Reaching a chosen minimum direct gap in SnS (Pnma) by adjusting the biaxial strain in the (001) plane

At which biaxial strain in the (001) plane does SnS (Pnma) attain a minimum direct gap of 1.71 eV, within 0.01 eV? HSE06 calculations in PySCF address this. All structures had previously been relaxed at the r2SCAN level. We considered exclusively the values -1.6, -0.8, 0, +0.8 and +1.6 %.

We start at 0 % and obtain 1.78 eV. The value exceeds the target. Since a single run gives no direction, we try -0.8 % next, obtaining 1.75 eV.

The linear estimate from the last two runs is about -1.87 %. At -1.6 %, nearest to it, the result is 1.71 eV. This value is within the tolerance, and the search stops here after three runs.